I looked for the number of layers at which GaInSeS (R3m) has a minimum direct gap of 0.7 eV, allowing 0.1 eV either way, using LDA in CP2K. The crystal structures had been relaxed beforehand with PBE+D3(BJ). The calculations can only be carried out at 1, 2, 3 and 4 layers, so the answer is limited to these settings.

The first run, at 4 layers, gave 0.4 eV. 3 layers was tried next, because the first run, made at the end of the range of settings, gave a value that was too low and left candidates on one side only. It gave 0.7 eV. As this is within the tolerance, no further runs were needed. The search took two runs in total.